# Search over pressure for a target volume per atom in TaAlO4 (P-4m2)

At what pressure does the volume per atom of TaAlO4 (P-4m2) come to 9.64 Å³, within 0.01 Å³? To answer this, we carried out PBEsol calculations with GPAW 26.7.0. The setting can take only the values 0, 1.5, 3, 4.5 and 6 GPa, and no other values were available for the calculations.

The search begins at 0 GPa, with a result of 9.78 Å³. At this point the value is too high. It is known that pressure lowers the volume per atom. Following this, we chose 3 GPa, which gives 9.63 Å³. That result lies within the tolerance, so the search stops after two runs. An interpolation between the runs places the exact target of 9.64 Å³ at about 2.80 GPa.